This entry follows a search among 10 crystals of space group Cm for a minimum optical phonon frequency of 38 cm⁻¹, to within 2 cm⁻¹. Each candidate was calculated in turn with PET-MAD-S 1.6+D3(BJ) in UPET. Below, each candidate is listed with its volume per atom as found in earlier calculations.

```
candidate,volume per atom (Å³)
Al2Ga2InAs5,23.51
Sb4Te3S3,28.93
Al4In3As2P5,22.92
Al2Ga2InN5,11.61
ZnCu2SiSeS3,18.33
Sb4Te4SeS,30.18
AlGaIn4As6,26.03
Al2Ga2InP5,21.04
Mg5PbSe3S3,25.75
Al2Ga2InSb5,29.78
```

Earlier data on crystals of space group Cm point the way here. Those with a larger volume per atom mostly show a lower minimum optical phonon frequency. A first calculation for ZnCu2SiSeS3 yields a minimum optical phonon frequency of 69 cm⁻¹. The result lies above the target. We therefore moved to a larger volume per atom and tried Mg5PbSe3S3 (25.75 Å³), which gives 32 cm⁻¹. Drawing a straight line through the two most recent results gives a volume per atom of roughly 24.55 Å³. Among those left, Al2Ga2InAs5 (23.51 Å³) is nearest, and its result is 55 cm⁻¹. The search ends without a crystal to report. Its rule and the results so far say the volume per atom should lie between 23.51 Å³ and 25.75 Å³, yet every candidate left untried falls outside that range. The nearest result was 32 cm⁻¹, for Mg5PbSe3S3. The target had been 38 cm⁻¹, and three runs were made in total.